**Screening point defects in crystals that contain tantalum for a given change in volume per atom**

Which of 12 point defects in crystals that contain tantalum has a change in volume per atom of -0.63 %, within 0.10 %? To answer this, candidates are calculated one after another using r2SCAN in the unnamed code. Earlier calculations give the following values of distance to the site's neighbours for the candidates.

```
candidate     crystal structure                      defect  mean distance to neighbours (Å)
K3TaO8                    I-42m  Rb-doped, cell of 24 atoms                             2.77
TaNbN2                   Cmc2_1  Mo-doped, cell of 32 atoms                             2.22
TiTaNbC3                   P3m1  Mo-doped, cell of 24 atoms                             2.21
TaNb2N3                    Amm2                       20% W                             2.20
CaTa4O11                 P6_322  Se-doped, cell of 32 atoms                             2.59
Ta2Ni3                   P4/nmm  Nb-doped, cell of 40 atoms                             2.59
TaMoC2                    P-6m2                    11.1% Nb                             2.27
Ti3Ta3Cu2Ru4              P-3m1                    16.7% Sc                             2.90
Hf2TaNbC4                  C2/m                       25% Y                             2.41
Ba4Ta2O9                 P6_3/m  Mo-doped, cell of 30 atoms                             1.87
Ta3WMo2                    Amm2                      25% Ag                             2.98
TaNbO5                       Pm   N-doped, cell of 28 atoms                             1.99
```

Among point defects in crystals that contain tantalum, a larger distance to the site's neighbours has mostly gone with a larger change in volume per atom in earlier results. This trend is used to choose which candidate to try.

First to be calculated is Se-doped CaTa4O11, with a change in volume per atom of 2.31 %. With the value above the target, a candidate with a smaller distance to the site's neighbours is needed, and Mo-doped Ba4Ta2O9 (1.87 Å) gives -0.72 %. The result is within tolerance of the target, which identifies this as the crystal sought.